To find a crystal with a minimum direct gap of 2.30 eV, within 0.09 eV, candidates from a set of 16 crystals that contain magnesium are calculated one by one. The calculations use PBEsol in Quantum ESPRESSO. Before these calculations, all structures were relaxed with a different method, LDA. The table below lists the mean atomic mass of each candidate, which was known before the search began.

```
candidate           mean atomic mass (u)
Mg2HfPbO6 (Amm2)                      53
MgO (P4_2/mnm)                        20
Sr3MgPtO6 (R-3c)                      53
Mg2ZnO3 (P-3m1)                       27
Mg3ZnS4 (P3m1)                        33
Mg2CdO3 (P-3m1)                       35
MgZnO2 (P4/mmm)                       30
MgZnO2 (Cmmm)                         30
KMgSb (P4/nmm)                        62
MgGeN2 (Pna2_1)                       31
MgZnO2 (R-3m)                         30
Mg3ZnSe4 (P3m1)                       57
MgO (zinc blende)                     20
Mg3ZnO4 (P3m1)                        25
MgTe (zinc blende)                    76
Mg5SeS4 (I4/mmm)                      33
```

Among crystals that contain magnesium, earlier results suggest that the minimum direct gap mostly falls as the mean atomic mass rises. The search uses this to choose the next candidate.

Mg5SeS4 is calculated first, with a result of 2.69 eV.

To bring the result down, the search picks a crystal with a higher mean atomic mass: Mg2CdO3 (35 u). It gives 2.34 eV.

It matches the target of 2.30 eV, so the search ends here.